The task is to find the biaxial strain in the (100) plane at which the density of SiO2 (C222_1) reaches 2.433 g/cm³, within 0.009 g/cm³. This is answered by calculations with Vashishta in LAMMPS. Runs are possible at -4.5, -3, -1.5 and 0 %, and at no intermediate or other setting.

The initial calculation at −1.5 % yields 2.377 g/cm³. The current value is too low. It is known that stretching a crystal usually lowers its density, so the search continues with −4.5 %, which yields 2.500 g/cm³. The straight line through the two most recent results meets the target at roughly −2.9 %. At −3 %, the nearest setting available, the result is 2.439 g/cm³. The target is thus met within the tolerance, and the search concludes after three runs.